### Tuning the volume per atom of Si2Ge3Sn (P3m1) through the strain along [0001] under uniaxial stress

This section searches for the strain along [0001] under uniaxial stress at which Si2Ge3Sn (P3m1) has a volume per atom of 24.53 Å³, within 0.02 Å³. The runs use GFN1-xTB in tblite. The data set covers -2, -1, 0, +1 and +2 % and no intermediate settings.

First, at 0 %: 24.60 Å³. It is known that stretching a crystal usually gives it more volume. With the current value too high, the next setting is -1 %, and it gives 24.49 Å³. Between -1 % and 0 %, two neighbouring settings, the results bracket 24.53 Å³, but neither is within the tolerance. -1 % is the nearer of the pair and gives 24.49 Å³. Drawing a straight line between the two results suggests that the target would be reached at about -0.6 %.